## The strain along [001] under uniaxial stress at which Sr2TiSnO6 (I4/m) reaches the wanted volume per atom

We looked for the strain along [001] under uniaxial stress that brings the volume per atom of Sr2TiSnO6 (I4/m) to 13.133 Å³, with a tolerance of 0.007 Å³, using SevenNet-l3i5 in SevenNet. The runs were limited to 0, +1, +2 and +3 %, so no other settings were available to us.

The first run, at 0 %, gives 12.989 Å³. Our current value is too low. From physics we expect that stretching a crystal usually gives it more volume. Following that, we chose +2 %, and it gave 13.087 Å³. The linear estimate from the last two runs is about +2.9 %. We used +3 %, the nearest available setting, which gives 13.138 Å³. This meets the target of 13.133 Å³ within the tolerance, which ends the search.